This section seeks, among 11 crystals of three elements, one whose mean nearest-neighbour distance is 2.546 Å within 0.030 Å. Each candidate is calculated in turn with MACE-MPA-0 in MACE 0.3.16.

The mean atomic mass is already known for every candidate and is listed below.

| candidate | structure | mean atomic mass (u) |
|---|---|---|
| LaInN2 | P4/mmm | 70.4 |
| AuPO2 | R-3m | 65.0 |
| ScVB4 | Pmmm | 23.2 |
| LiMnF4 | I4_1/amd | 23.0 |
| In4Ni3Sn | P4mm | 94.3 |
| NiIrSi4 | P4/mmm | 60.5 |
| BaBe3O4 | P-62c | 28.5 |
| Cd2HgS3 | P6_3mc | 86.9 |
| In2CdSe4 | Aem2 | 94.0 |
| CrCo2Si | Heusler | 49.5 |
| Pt4SiGe3 | Pm | 128.3 |

Among crystals of three elements, a higher mean atomic mass has mostly gone with a larger mean nearest-neighbour distance in earlier results, and the choice of candidates follows this.

Starting with AuPO2, the calculation gives 2.085 Å.

Next comes In2CdSe4, chosen for its higher mean atomic mass of 94.0 u because the last result was too low, and it yields 2.624 Å.

The last two results, joined by a straight line, point to a mean atomic mass of about 89.8 u. With 86.9 u, Cd2HgS3 comes closest of the remaining candidates. Its result is 2.578 Å.

A straight line through the last two results puts the target at a mean atomic mass of about 82.0 u. Of the candidates left, LaInN2 comes nearest at 70.4 u, and it gives 2.527 Å.

Since the result is close enough to the target of 2.546 Å, this is the crystal sought, found after four runs.